Calculations with LDA in SIESTA are used to search 15 films that contain nitrogen for one with an ionisation energy of 6.72 eV, within 0.09 eV. Only one candidate is calculated at a time. The crystal structures had been relaxed with PBEsol before these calculations were made. Earlier calculations give the band gap of the candidates, which is tabulated below.

| candidate | crystal structure | film | band gap (eV) |
|---|---|---|---|
| Y2ScInN4(11-20) | R3m | 6.7 Å | 1.12 |
| NaSi2N3(110) | Cmc2_1 | 4.8 Å | 3.01 |
| Y2Sc3N5(100) | C2/m | 19.0 Å | 0.34 |
| NaPN2(110) | I-42d | 10.5 Å | 2.86 |
| In3AsN2(100) | Imm2 | 7.5 Å | 0.64 |
| YScInN3(010) | Imm2 | 4.7 Å | 1.45 |
| ScInN2(110) | P4/mmm | 9.1 Å | 0.15 |
| Si3N4(0001) | P6_3/m | 7.3 Å | 1.76 |
| Si2CN4(100) | Aea2 | 5.5 Å | 3.43 |
| AlBN2(010) | Cm | 5.4 Å | 2.19 |
| Ta3N5(001) | Cmcm | 5.1 Å | 0.64 |
| AlBPN(010) | Cm | 7.7 Å | 0.34 |
| InAlN2(11-20) | R3m | 5.0 Å | 0.54 |
| InN(11-20) | wurtzite | 5.3 Å | 0.40 |
| Sc3In2N5(100) | C2/m | 18.6 Å | 0.38 |

For films that contain nitrogen, earlier results indicate that the ionisation energy is mostly higher where the band gap is larger. This trend is used in choosing the next candidate. AlBN2(010) is calculated first. The result is 5.35 eV. The value lies below the target. A candidate with a larger band gap is therefore needed, and Si2CN4(100), with 3.43 eV, is calculated, giving 6.67 eV. This crystal meets the target within the tolerance, and no further candidates are examined after two runs.